### Finding the biaxial strain in the (100) plane that gives Zn3Pt10Sn3 (Amm2) its target volume per atom

We want the biaxial strain in the (100) plane at which the volume per atom of Zn3Pt10Sn3 (Amm2) comes to 16.682 Å³, give or take 0.010 Å³. Calculations with SevenNet-0 in SevenNet should tell us. Keep in mind that the calculations can only be done at -1.2, 0, +1.2 and +2.4 %.

The first run, at 0 %, gives 16.523 Å³.

So far the result is too low. We know that stretching a crystal usually gives it more volume, so that points to +1.2 % as the next setting. It gives 16.604 Å³.

From the last two runs, a linear estimate lands at about +2.4 %. The closest setting we can use is +2.4 %. Result: 16.689 Å³.

Close enough to the target of 16.682 Å³, so we are done after three runs.